Calculations with HSE12 (unnamed code) are used to find the biaxial strain in the (11-20) plane that brings the mean nearest-neighbour distance of Bi (R-3m) to 3.0499 Å, within 0.0005 Å. Calculations are available only at the following settings: -1.6, -0.8, 0, +0.8 and +1.6 %.

The first setting, 0 %, yields 3.0477 Å. It is known that stretching a crystal usually moves its atoms apart. As the value so far is too low, the search moves to +1.6 %, which gives 3.0500 Å.

This meets the target of 3.0499 Å within tolerance, and the search stops. Interpolating between the calculated points, 3.0499 Å is reached at about +1.530 %.